We want to find the strain along [001] under uniaxial stress at which ScInN2 (P4/mmm) has a minimum direct gap of 0.62 eV, to within 0.01 eV, using PBE calculations in VASP. Calculations are available only at the following settings: -1.5, -0.75, 0, +0.75 and +1.5 %.

A first calculation at −1.5 % yields 0.71 eV. Starting at the limit of the range, the first run gave too high a value. The remaining settings all lie on one side of it. Of these, −0.75 % comes next. Its run gives 0.68 eV. Drawing a straight line through the two most recent results, the target lies at roughly +0.75 %. At the nearest setting, +0.75 %, the result is 0.62 eV. This is within the tolerance, so the search ends here after three runs.

For reference, all of the runs discussed so far are collected in the following table in the order in which they were made.

```
strain (%)  minimum direct gap (eV)
−1.5                           0.71
−0.75                          0.68
0.75                           0.62
```